**Determination of the pressure giving a set volume per atom for Al2AsP (R3m)**

Question: at which pressure does the volume per atom of Al2AsP (R3m) reach 20.86 Å³, within 0.07 Å³? Answered by calculations with PET-OMAD-S in UPET. Runs can be made only at 0, 1.5, 3 and 6 GPa.

The first run is at 0 GPa and gives 21.63 Å³.
Result so far: too high. Known relation: pressure lowers the volume per atom. Next setting accordingly: 1.5 GPa. Value: 21.23 Å³.
By a straight line through the last two points, the target lies at about 2.9 GPa. Next run at 3 GPa, the nearest possible setting, gives 20.85 Å³.
The target is 20.86 Å³, and this result is within the tolerance. Total: three runs.